The study searches 10 crystals of two elements for one with a basal-plane phonon-limited resistivity at 300 K of 5.4 μΩ cm, within 0.4 μΩ cm. We compute the basal-plane phonon-limited resistivity at 300 K for one candidate after another, using r2SCAN in the unnamed plane-wave code. The following table collects the Fermi velocity of the candidates, taken from earlier calculations.

| candidate | structure | mean Fermi velocity (×10⁵ m/s) |
|---|---|---|
| PdPt3 | I4/mmm | 3.23 |
| Al2Cu | CdI2 type | 9.77 |
| Ta2V | I4/mmm | 4.11 |
| InAg3 | I4/mmm | 13.44 |
| VNi3 | I4/mmm | 2.91 |
| Cu3Si | I4/mmm | 9.47 |
| ZrAu | P4/nmm | 4.91 |
| AgPd | WC type | 6.89 |
| NbAu3 | P4/mmm | 6.28 |
| VSi2 | I4/mmm | 5.41 |

Earlier work on crystals of two elements shows the basal-plane phonon-limited resistivity at 300 K mostly falling as the Fermi velocity rises, so candidates with a higher Fermi velocity are expected to have a lower basal-plane phonon-limited resistivity at 300 K.

We begin with VNi3, which gives 13.9 μΩ cm. The result exceeds the target. We therefore pick NbAu3, whose Fermi velocity is higher at 6.28 ×10⁵ m/s, and obtain 11.4 μΩ cm. Too high. The next candidate, Cu3Si, has a higher Fermi velocity (9.47 ×10⁵ m/s) and yields 5.4 μΩ cm. This crystal is the one the search looks for, so it ends here.